To find the biaxial strain in the (001) plane at which Nb2Pd3S8 (Pbam) attains a band gap of 0.60 eV, within 0.01 eV, we performed a series of PBE calculations with the unnamed code. Since runs are possible only at -2.25, -1.5, -0.75 and 0 %, the answer is restricted to these values.

Starting at −0.75 %, we obtain 0.64 eV.

Being too high, this result called for a second run to establish the direction of change. At −2.25 %, we obtain 0.56 eV.

A straight line through the last two results reaches the target at about −1.50 %. The nearest available setting is −1.5 %, which gives 0.60 eV.

At −1.5 %, the value of 0.60 eV meets the target of 0.60 eV, after three runs in total.